The question here is which strain along [001] under uniaxial stress brings the mean nearest-neighbour distance of PtIrWMo (Pmm2) to 2.7142 Å, within 0.0003 Å. We answer it with SCAN calculations in VASP. The choice is limited to the settings that can actually be calculated, namely -2, -1, 0, +1 and +2 %.

A first calculation at 0 % yields 2.7102 Å. Since the result falls short and one run says nothing about the direction, we try +1 %, which gives 2.7071 Å. The last two runs, joined by a straight line, reach the target at roughly -1.3 %. So the next run is at -1 %, the nearest setting available, giving 2.7134 Å. The step was in the right direction but too short, so we go on to -2 % and get 2.7142 Å. That is within the tolerance, so the search ends here after four runs.